Which share of P replaced by Sb gives BP (zinc blende) a Poisson's ratio of 0.135, within 0.002? Each run is a PBEsol calculation in VASP. Only the settings 0, 25, 50, 75 and 100 % are open for runs.

First run at 75 %: 0.180. The value is above the target, and the direction is not yet known. Second run at 50 % gives 0.170. Still short of the target. Going further, to 25 %, gives 0.155. Not far enough yet. 0 %, further on, yields 0.135. This is within the tolerance, so the search ends.